Calculations with MACE-MPA-0 in MACE were used to determine the biaxial strain in the (001) plane for which Ba2LiScO4 (P4/mmm) reaches a mean nearest-neighbour distance of 2.1421 Å, within 0.0008 Å. Calculations are available only at -1, -0.5, 0, +0.5 and +1 %, so the answer is limited to these settings.

We started at 0 %, which gives 2.1462 Å.

The value so far is too high, and since stretching a crystal usually moves its atoms apart, the next run moved to −0.5 %, which gave 2.1424 Å.

The result falls within the tolerance, so no further runs are needed. In total the search took two runs.